For BaTiO3 (cubic perovskite), the biaxial strain in the (001) plane is sought at which a mean nearest-neighbour distance of 2.1344 Å is obtained, with a tolerance of 0.0010 Å. All runs were carried out with PBEsol in GPAW 26.7.0. The set of settings for which runs are possible is limited to -1.5, -0.75, 0, +0.75 and +1.5 %.

The initial run is performed at 0 % and gives 2.1559 Å.

Because stretching a crystal usually moves its atoms apart, and the current value is too high, the search was moved to -1.5 %. There, 2.1339 Å was obtained.

This result meets the target within the tolerance. The search was accordingly concluded, two runs having been made in all.